### Finding the biaxial strain in the (010) plane at which CuWO4 (P-1) reaches a wanted mean nearest-neighbour distance

For CuWO4 (P-1), we ask which biaxial strain in the (010) plane gives a mean nearest-neighbour distance of 1.8649 Å, with a tolerance of 0.0005 Å, and answer it with PBE runs in VASP 6.6.1. Runs can be performed at -1.5, 0, +1.5 and +3 %, but not at any intermediate setting.

Our first run is at 0 % and gives 1.8685 Å.

The value we have is too high, and stretching a crystal usually moves its atoms apart. This places the next run at -1.5 %, which returns 1.8648 Å.

This matches the target of 1.8649 Å within the tolerance, so the search ends.

Interpolated between the runs, 1.8649 Å is reached at roughly -1.46 %.